The aim is to find, among 13 crystals of space group Cm that contain nitrogen, one with a longitudinal speed of sound of 4.6 km/s within 0.3 km/s. Candidates are calculated one after the other with GFN1-xTB in tblite 0.8.0. For each candidate, the volume per atom from earlier calculations is given in the table.

```json
[
  {"candidate": "Al4In4P7N", "volume per atom (Å³)": 22.62},
  {"candidate": "B3AsPN", "volume per atom (Å³)": 10.35},
  {"candidate": "AlB3P2N2", "volume per atom (Å³)": 10.49},
  {"candidate": "YGa4InN6", "volume per atom (Å³)": 12.64},
  {"candidate": "B3AsN2", "volume per atom (Å³)": 10.28},
  {"candidate": "ScGa5N6", "volume per atom (Å³)": 12.34},
  {"candidate": "ScGa4InN6", "volume per atom (Å³)": 12.60},
  {"candidate": "GaIn3AsN3", "volume per atom (Å³)": 18.01},
  {"candidate": "B5P4N", "volume per atom (Å³)": 10.62},
  {"candidate": "AlGa6As5N2", "volume per atom (Å³)": 19.99},
  {"candidate": "B6AsN5", "volume per atom (Å³)": 7.15},
  {"candidate": "Al6GaAs6N", "volume per atom (Å³)": 20.13},
  {"candidate": "AlB4AsN4", "volume per atom (Å³)": 12.45}
]
```

Earlier results for crystals of space group Cm that contain nitrogen show that those with a larger volume per atom mostly have a lower longitudinal speed of sound. This trend guides the choice of candidates.

For the first candidate, ScGa5N6, the longitudinal speed of sound comes out as 5.4 km/s.

The value is too high, so we turn to ScGa4InN6, whose volume per atom is larger at 12.60 Å³. Its result is 5.1 km/s.

This is too high, so a crystal with a larger volume per atom is next: YGa4InN6, with a volume per atom of 12.64 Å³. It gives 4.6 km/s.

This crystal satisfies the tolerance and is the one looked for, and the search concludes after three runs.